The workflow calculates the minimum optical phonon frequency of 13 crystals with the half-Heusler structure, one at a time. It stops when a result lies within 6 cm⁻¹ of 176 cm⁻¹. The calculations use LDA in GPAW. Earlier calculations provide the starting data. The table lists the mean nearest-neighbour distance for each candidate.

\begin{tabular}{lr}
\hline
candidate & mean nearest-neighbour distance (Å) \\
\hline
LiAgSe & 2.617 \\
HfNiGe & 2.484 \\
TiCoAs & 2.379 \\
TaRuSb & 2.630 \\
HfPdGe & 2.604 \\
LuZnSn & 2.742 \\
TiNiSi & 2.368 \\
LiZnSb & 2.689 \\
HfPdSn & 2.695 \\
ZrPtGe & 2.633 \\
YZnPb & 2.835 \\
ZrCoP & 2.422 \\
TiRhAs & 2.506 \\
\hline
\end{tabular}

In earlier results for crystals with the half-Heusler structure, the mean nearest-neighbour distance and the minimum optical phonon frequency mostly move in opposite directions. Candidates with a larger mean nearest-neighbour distance are therefore expected to have a lower minimum optical phonon frequency. This guides the choice.

The first calculation is for TiRhAs. The minimum optical phonon frequency is 224 cm⁻¹. Since the value is too high, the next crystal needs a larger mean nearest-neighbour distance. LiAgSe has a mean nearest-neighbour distance of 2.617 Å. Its calculated value is 133 cm⁻¹. Fitting a straight line to the last two results gives a mean nearest-neighbour distance of about 2.565 Å. Of the candidates left, HfPdGe is closest, with 2.604 Å. It yields 176 cm⁻¹. The target of 176 cm⁻¹ is met by this crystal. The search stops after three runs.